**The longitudinal speed of sound of crystals that contain selenium: a targeted search**

This page records a search among 12 crystals that contain selenium for a longitudinal speed of sound of 3.8 km/s (tolerance 0.1 km/s). Each candidate was calculated individually with PET-OMAD-S+D3(BJ) as implemented in UPET 0.3.1. The mean atomic mass is available for all candidates and is tabulated here.

| candidate | structure | mean atomic mass (u) |
|---|---|---|
| Zn5Te3Se2 | I-4m2 | 87 |
| MgZnCd2Se4 | Amm2 | 79 |
| GaBiSeO6 | P312 | 50 |
| ZnHgSe2 | P3m1 | 106 |
| ZnCd2Se3 | Imm2 | 88 |
| Mg2SeS | P-4m2 | 40 |
| Zn3TeSe2 | P6_3mc | 80 |
| Zn5Te2Se2S | Imm2 | 77 |
| Zn6Te2Se3S | C2 | 76 |
| MgZn2SeS2 | I-4m2 | 50 |
| ZrHf3Si4Se4 | I4mm | 88 |
| Sb4Te3Se3 | C2/m | 111 |

Within crystals that contain selenium, the mean atomic mass and the longitudinal speed of sound have mostly moved in opposite directions in earlier results, those with a higher mean atomic mass having a lower longitudinal speed of sound. The next candidate is chosen accordingly.

The first candidate is Zn3TeSe2, whose longitudinal speed of sound comes out as 4.1 km/s.

As the result exceeds the target, the search moves to a higher mean atomic mass. The next candidate, ZnCd2Se3 (88 u), yields 3.8 km/s.

Since the value is within the tolerance, this crystal is identified as the one sought, and no further candidates need to be examined.